The task is to find the share of Ge replaced by Si that brings the Young's modulus of Ge (diamond) to 121 GPa within 2 GPa. To this end, calculations were performed with PET-OMat-S in UPET. The available settings are limited to 0, 37.5, 50, 87.5 and 100 %, and calculations at intermediate values are not possible.

The initial run was made at 87.5 % and produced 143 GPa.

This value is too high, and a single run does not show in which direction to proceed. A second run was therefore made at 50 %, giving 128 GPa.

A straight line through the last two runs reaches the target at about 32 %. The nearest available setting is 37.5 %, which gave 122 GPa.

At 37.5 %, the result of 122 GPa lies within the tolerance, and the search was concluded after three runs.